Using LDA in SIESTA, I searched for the biaxial strain in the (001) plane at which the calculated maximum atomic spin moment of Mn3Ni2AgP3 (Amm2) equals 2.245 μB to within 0.020 μB. I took the crystal structures from earlier relaxations performed with PBEsol. Calculations can be carried out only at the following settings: -1.6, -0.8, 0, +0.8 and +1.6 %.

The first run, at +0.8 %, gave 2.164 μB. The result is too low, but one point cannot show the direction of change, so I added a run at +1.6 %. This gave 2.238 μB. This is close enough to 2.245 μB to fall within the tolerance, so no further runs were needed.